The aim here is to find which of 16 crystals that contain aluminium has a shear modulus of 119.3 GPa within 4.0 GPa, calculating the shear modulus with PBEsol in VASP for one candidate at a time.

The table below lists the formation energy of each candidate, as known from earlier calculations.

```
candidate	structure	formation energy (eV/atom)
AlGaSbAs	I2_12_12_1	-0.2258
Al3GaAs2P2	Pm	-0.4518
CaAlAs	P3m1	-0.6075
AlIn3As4	P3m1	-0.2261
ZrTa3Al2C2	P3m1	-0.6144
AlGa5As2N4	P3m1	-0.2657
AlB5N6	P31m	-1.2627
Al4SbP3	R3m	-0.3967
ScAlIn2N4	P2/m	-0.6798
Hf2AlN	R-3m	-1.1520
CsAlO2	Fd-3m	-2.6108
Al3W2	I4/mmm	0.0851
Al4GaAs5	Imm2	-0.4083
Al3Pd2	P-3m1	-0.7914
AlGaCu2O4	R-3m	-1.7728
AlGa2B3N6	Cm	-0.7596
```

Earlier results for crystals that contain aluminium show that those with a higher formation energy mostly have a lower shear modulus, and this guided the choice of candidates.

For Al4GaAs5, the first candidate, the calculated shear modulus is 40.1 GPa.

Since the result lies below the target, the next candidate has a lower formation energy. It is AlB5N6, at -1.2627 eV/atom, and it gives 276.2 GPa.

A straight line through the last two results puts the target at a formation energy of about -0.6949 eV/atom. Of the candidates left, ScAlIn2N4 comes nearest, at -0.6798 eV/atom, and it gives 117.7 GPa.

The search closes with ScAlIn2N4, whose value of 117.7 GPa meets the target of 119.3 GPa, after three runs.